This search asks which biaxial strain in the (0001) plane gives In4SbAs2P (R3m) a density of 5.47 g/cm³, with a tolerance of 0.01 g/cm³. The answer comes from a series of calculations with GFN1-xTB in tblite. Only -2.25, -1.5, -0.75 and 0 % are available as settings for the runs, and any answer must be chosen from among them.

A first run at 0 % gives us 5.42 g/cm³.
Since the result so far is too low and since stretching a crystal usually lowers its density, the sensible next step is -0.75 %. Running it gives 5.47 g/cm³.
This is close enough to 5.47 g/cm³ to count as a match, so no further runs are needed. In total we made two runs.